# Finding the biaxial strain in the (11-20) plane at which Y2Sc2InN5 (R3m) reached the band gap we wanted

We used VASP with PBE to work out which biaxial strain in the (11-20) plane gave Y2Sc2InN5 (R3m) a band gap of 0.520 eV, allowing 0.007 eV either way. Only the settings -4.5, -3, -1.5 and 0 % are admissible for the calculations.

Our first try was at −3 %, which came out at 0.542 eV.

That was too high, and from one run we could not tell which way to move, so we ran a second one at −4.5 %. It gave 0.505 eV.

So the search ended without a setting that hit 0.520 eV. The results for −4.5 % and −3 % sat on either side of it, and no setting lay between those two. Neither was within the tolerance. The nearer was −4.5 %, giving 0.505 eV. By linear interpolation the target would have been reached at about −3.9 %.